### The refractive index of crystals of space group Amm2 that contain oxygen and a search for a set value

We search 10 crystals of space group Amm2 that contain oxygen for a refractive index of 2.149, allowing 0.020. One candidate at a time is calculated with PBE in VASP 6.6.1. Previous calculations supply the minimum direct gap for all candidates. They are collected in the following table.

| candidate | minimum direct gap (eV) |
|---|---|
| NaTaO3 | 3.11 |
| Li8SiGeO8 | 4.47 |
| Mg2ZnCdO4 | 1.54 |
| KLaTi2O6 | 2.49 |
| LiTaO3 | 3.62 |
| RbTaO3 | 3.07 |
| SnPbO3 | 1.81 |
| KTaO3 | 2.83 |
| GeSiO3 | 2.94 |
| Li2TaNbO6 | 3.41 |

Earlier results hold a useful trend for crystals of space group Amm2 that contain oxygen. Their refractive indices mostly fall as their minimum direct gaps rise, so a larger minimum direct gap points to a lower refractive index, and this guides the choice.

For the first candidate, KLaTi2O6, the result is 2.470. This is too high, so the next candidate has a larger minimum direct gap: Li2TaNbO6, at 3.41 eV. It gives 1.816. A straight line through the last two results puts the target at a minimum direct gap of about 2.94 eV. Of the remaining candidates, GeSiO3 comes nearest, at 2.94 eV, and gives 2.136. The match is within the tolerance, so the search over crystals is complete.